Which strain along [1-100] under uniaxial stress brings the volume per atom of SnC (P6_3mc) to 16.49 Å³, give or take 0.03 Å³? The answer comes from WC calculations in SIESTA 5.4.2. The data set covers -3, -1.5, 0, +1.5 and +3 % and no intermediate settings.

First, at 0 %: 16.36 Å³. It is known that stretching a crystal usually gives it more volume. With the current value too low, the next setting is +1.5 %, and it gives 16.51 Å³. With the target of 16.49 Å³ met within the tolerance, the search ends. For exactly 16.49 Å³, interpolation between the runs gives a setting of about +1.30 %.